The pressure at which BaPbNCl (Pmm2) attains a chosen mean nearest-neighbour distance

We ask at which pressure the mean nearest-neighbour distance of BaPbNCl (Pmm2) reaches 2.593 Å, within 0.003 Å, and answer this with r2SCAN calculations in the unnamed code. Runs are available at 0, 1.5, 3, 4.5 and 6 GPa and at no other settings.

Our first calculation was done at 0 GPa. It yields 2.614 Å. The value so far is too high. Since pressure usually brings the atoms closer together, the next run moved to 3 GPa, which gave 2.575 Å. From a straight line through the last pair of results, the target should be reached near 1.6 GPa. The nearest setting available to us is 1.5 GPa, and it yields 2.593 Å. This meets the target of 2.593 Å within the tolerance, which concludes the search.